**Picking a candidate from crystals that contain silicon by band gap**

We are looking among 15 crystals that contain silicon for one with a band gap of 6.2 eV, give or take 0.2 eV. Candidates are calculated one by one with HSE06 in VASP. Here is the volume per atom of each candidate, taken from earlier calculations:

| candidate | structure | volume per atom (Å³) |
|---|---|---|
| SiSnPb2P4 | I-4 | 24.80 |
| SiSn | P-3m1 | 26.98 |
| SiSn | Pmma | 26.80 |
| Ca2SiO4 | I4/mmm | 10.60 |
| MgGa2SiAs4 | I-4 | 23.13 |
| Be2SiSnSb4 | I-4 | 26.08 |
| CdCu2SiTe4 | Aem2 | 28.37 |
| CuAgHgSiSe4 | I-4 | 24.30 |
| SiSn5N8 | Pm | 15.24 |
| Nb4Co4SiGe3 | P-43m | 14.77 |
| Zn2Cu4SiGeS8 | C2 | 18.63 |
| SiPbO3 | cubic perovskite | 10.14 |
| ZnSiSbAs | I2_12_12_1 | 24.50 |
| GaSiO3 | P-31m | 11.45 |
| ZnSiAsP | P-4 | 20.27 |

For crystals that contain silicon, earlier results point to a trend: as the volume per atom goes up, the band gap mostly goes down. So a larger volume per atom suggests a smaller band gap, and we pick accordingly.

1. Starting with CuAgHgSiSe4, we get a band gap of 0.9 eV.
2. We fell short, so the next pick has a smaller volume per atom. That is Ca2SiO4, with 10.60 Å³, giving 6.1 eV.

The search is done, since this crystal is the match. Total: two runs.